### Screening crystals that contain gallium by band gap

This entry searches 11 crystals that contain gallium for one whose band gap is 3.3 eV to within 0.1 eV. Candidates are calculated one after another with PBEsol, using FLEUR. Before these calculations, each structure was relaxed with PBE.

The candidates are listed below together with their known mean atomic mass.

| candidate | structure | mean atomic mass (u) |
|---|---|---|
| GaAl3As4 | Pm-3m | 56.29 |
| GaAlP2 | P3m1 | 39.66 |
| Mg6GaSn | P4/mmm | 41.78 |
| GaPb | I-4m2 | 138.46 |
| LaGa2BiO6 | R32 | 58.33 |
| AlGaO3 | R32 | 28.94 |
| Al3GaO6 | R3 | 24.67 |
| Y2Ga8Co | P4/mmm | 72.23 |
| LiGaAsCl | I2_12_12_1 | 46.76 |
| Mn4AlGaP4 | C2/m | 44.04 |
| Zn2Al3GaO8 | R-3m | 29.24 |

The choice is guided by earlier results for crystals that contain gallium, in which the band gap mostly falls as the mean atomic mass rises.

1. First to be calculated is GaAlP2, which comes out at 1.5 eV.
2. The value is too low, which points to a lower mean atomic mass. The next choice, Al3GaO6 at 24.67 u, yields 4.5 eV.
3. A linear estimate through the previous two points places the target at a mean atomic mass near 30.67 u. Of the untried candidates, Zn2Al3GaO8 with 29.24 u lies closest and comes out at 3.3 eV.

The result lies within the allowed deviation from the target, and this crystal ends the search.